Which of 11 crystals that contain arsenic has a density of 4.697 g/cm³, within 0.100 g/cm³? To find out, the density is calculated with r2SCAN in VASP 6.6.1 for one candidate at a time. Already available for all candidates is the mean atomic mass, listed in the following table.

```
candidate             mean atomic mass (u)
YRhAs (I4_1md)                        88.9
GaIn2AsP2 (Cc)                        72.7
GaInSbAs (I-4m2)                      95.3
ScSn3As4 (Pm-3m)                      87.6
GaIn3As3P (Pmm2)                      83.7
Mg6Sb3As (R-3m)                       58.6
Na2SnAs2 (Ibam)                       62.9
Ga2SbAs2P (Imm2)                      73.7
Al3Ga2In2As7 (I-4m2)                  69.6
Nb2AsP (P-6m2)                        72.9
MnRhAs (P-62m)                        77.6
```

Previous results for crystals that contain arsenic indicate that a higher mean atomic mass mostly comes with a higher density. Candidates are chosen with this in mind.

Calculated first, ScSn3As4 has a density of 6.298 g/cm³. Since the value exceeds the target, the search moves to MnRhAs, whose mean atomic mass of 77.6 u is lower. Its result is 8.555 g/cm³. The result for MnRhAs moved away from the target, against the rule of thumb, so the mean atomic mass is evidently not all that counts. The search therefore continues. Being too high, the value points to a lower mean atomic mass. Accordingly, Mg6Sb3As (58.6 u) is calculated next, giving 3.549 g/cm³. The linear estimate from the last two results is a mean atomic mass of about 63.0 u. Closest to this among those left is Na2SnAs2 at 62.9 u, giving 3.711 g/cm³. Below the target as it is, this result calls for a crystal with a higher mean atomic mass. The choice falls on Al3Ga2In2As7, with 69.6 u, which gives 4.753 g/cm³. With this result inside the tolerance, the search among the crystals stops here.